**Screening crystals of space group P2_1 by minimum optical phonon frequency**

This entry searches 11 crystals of space group P2_1 for one with a minimum optical phonon frequency of 55.2 cm⁻¹, allowing 4.0 cm⁻¹. I calculate candidates in turn with PET-OMat-S, using UPET 0.3.1.

For each candidate, the table below lists the bulk modulus from earlier calculations.

```
candidate,bulk modulus (GPa)
MnAlFeAs,116.67
Pd4Si3Ge,136.12
Pd2Sb2PI,78.15
Ni2SiGe,143.97
Pd2Sb2PBr,81.35
VCrSi2,174.53
Ir2SiGe,210.21
WTeO6,123.23
PdPtSiGe,95.19
Pd2Sb2PCl,74.94
NiRuSi2,211.33
```

The choice is guided by earlier results for crystals of space group P2_1. In these, crystals with a higher bulk modulus mostly also have a higher minimum optical phonon frequency.

The first candidate is Pd2Sb2PBr, and its minimum optical phonon frequency comes out as 44.0 cm⁻¹.

The result is below the target. I turn to a crystal with a higher bulk modulus, PdPtSiGe (95.19 GPa), which gives 52.5 cm⁻¹.

With this, the crystal that meets the target of 55.2 cm⁻¹ is found, and the search ends.